We looked for a crystal with a minimum direct gap of 2.8 eV, within 0.1 eV, among 9 crystals that contain silicon. Each candidate was calculated in turn with LDA in GPAW 26.7.0. The crystal structures had been relaxed beforehand with PBE.

The values of the mean atomic mass, known in advance for each candidate, are collected below.

```
candidate         mean atomic mass (u)
ZrSi2O6 (C222)                      27
Hf2SiSnO8 (Cmm2)                    53
Si3N4 (P6_3/m)                      20
SiGeO4 (I-4)                        27
SnSiO4 (C222_1)                     35
Zr2SiGeO8 (R3m)                     34
MgSi2SnO7 (C2)                      28
HfSiGeN4 (Pm)                       48
SiO2 (P3_121)                       20
```

In choosing among the candidates, use was made of earlier results for crystals that contain silicon: those with a higher mean atomic mass had mostly shown a smaller minimum direct gap.

For Zr2SiGeO8, the first candidate, the minimum direct gap was 4.5 eV. The value lay above the target. The next candidate therefore had a higher mean atomic mass: HfSiGeN4, with 48 u, which gave 1.9 eV. Since the result was too low, the search moved to SnSiO4, a crystal with a lower mean atomic mass of 35 u. Its value was 2.8 eV. After three runs, SnSiO4 was found to meet the target, with 2.8 eV.